The question is at which pressure the lattice parameter b of CoPtW2 (Pmm2) reaches 4.3248 Å, within 0.0020 Å. Calculations with PET-MAD-S 1.6 in UPET answer it. Runs are available only at 0, 2, 4 and 8 GPa.

Starting at 0 GPa, the calculation gives 4.3575 Å. So far the result is too high. Because pressure usually shortens the lattice parameters, the search moved to 4 GPa. That run gave 4.3411 Å. The last two runs, joined by a straight line, point to about 8.0 GPa. The next run is at 8 GPa, the nearest setting. It gives 4.3255 Å. The target of 4.3248 Å is reached within the tolerance. The search ends here after three runs.